# Searching crystals of space group Cm for a target density

We calculate the density of 11 crystals of space group Cm with MACE-MPA-0 in MACE, one candidate at a time, until one comes within 0.100 g/cm³ of 3.996 g/cm³.

For every candidate the mean atomic mass is known in advance, as shown here.

```
candidate       mean atomic mass (u)
BaSrSb2O6                      56.45
Mg2ZrGeN4                      33.56
TaVMoO8                        41.44
Zn2TeSe                        84.33
Mg5HgTe2Se3S                   70.52
Al5InAs6                       58.27
VW2Si3Ge3                      80.09
Al3Ga3Bi2SbAs3                 87.88
Al2InAsP2                      50.94
GaIn2Sb3                      110.77
Mg3BeO4                        18.24
```

Among crystals of space group Cm, a higher mean atomic mass has mostly gone with a higher density in earlier results, and the search uses this to choose candidates.

To begin, we calculate Al3Ga3Bi2SbAs3 and obtain 5.342 g/cm³.

Above target. Going to a lower mean atomic mass, we calculate Mg5HgTe2Se3S (70.52 u) and get 3.986 g/cm³.

The result lies within the tolerance, which makes this crystal the answer.